Finding the biaxial strain in the (001) plane that gives Ge2Sn2Te2SeS (Pm) the volume per atom we want

At which biaxial strain in the (001) plane does Ge2Sn2Te2SeS (Pm) reach a volume per atom of 27.026 Å³, within 0.100 Å³? We answer that by running rev-vdW-DF2 calculations in VASP. Keep in mind that the choices are -3, -1.5, 0 and +3 %. We can't do a run at any other setting.

We start at 0 % and get 27.624 Å³. We know that stretching a crystal usually gives it more volume. With the current value too high, the sensible next step is -1.5 %, and that gives 26.987 Å³.

This result meets the target within the tolerance, and with two runs made, we're finished. Interpolated between the runs, the setting for exactly 27.026 Å³ would be around -1.41 %.